### InAs (zinc blende): setting the electron affinity by thickness of a film with (110) faces

Target: an electron affinity of 3.609 eV for InAs (zinc blende), within 0.040 eV. The setting varied is thickness of a film with (110) faces, and each run uses PBEsol in GPAW. Only the following settings can be calculated: 4.3, 8.6, 12.9 and 17.2 Å.

The first run, at 17.2 Å, gives 4.440 eV. An extreme setting was tried first and gave too high a value. The remaining options all lie on one side, so 8.6 Å comes next: 4.067 eV. That moved towards the target but fell short. Going further, to 4.3 Å, gives 3.614 eV. This is within the tolerance, so the search ends.